# ZrHfO4 (P4/mmm): finding the pressure that gives a wanted band gap

The aim here is to find the pressure at which ZrHfO4 (P4/mmm) has a band gap of 3.38 eV, to within 0.01 eV. The runs were done with PBEsol in VASP. Bear in mind that we can only look at 0, 5, 10 and 15 GPa, since those are the settings for which runs can be done here.

A first calculation at 0 GPa yields 3.33 eV. The first run sat at one end of the available settings and its value came out too low. That leaves only the settings on one side, so the next run uses 5 GPa, which gives 3.38 eV. This is within the tolerance of the target, so the search stops here after two runs.